Tuning the in-plane stress of Na4LiF5 (I4/mmm) by changing the biaxial strain in the (001) plane

We searched for the biaxial strain in the (001) plane at which Na4LiF5 (I4/mmm) had an in-plane stress of 1.23 GPa, allowing a deviation of 0.20 GPa. All runs used PBE in the unnamed code. We restricted ourselves to -2, -1, +1 and +2 %, because no calculations could be carried out at any other setting.

We began with a run at -2 %, which gave -2.33 GPa. We were too low at this stage. Since more stretching needs more tensile stress, we moved to +1 %, on the side that should correct this. That run gave 0.94 GPa. That step was in the right direction but too short, so we continued to +2 %. It gave 1.76 GPa. The results for +1 % and +2 % lay on either side of the target of 1.23 GPa, but each was outside the tolerance. Because +1 % and +2 % were adjacent settings, the search stopped here. The nearest result came from +1 %, at 0.94 GPa. Interpolating linearly, we found that the target would be met at about +1.4 %.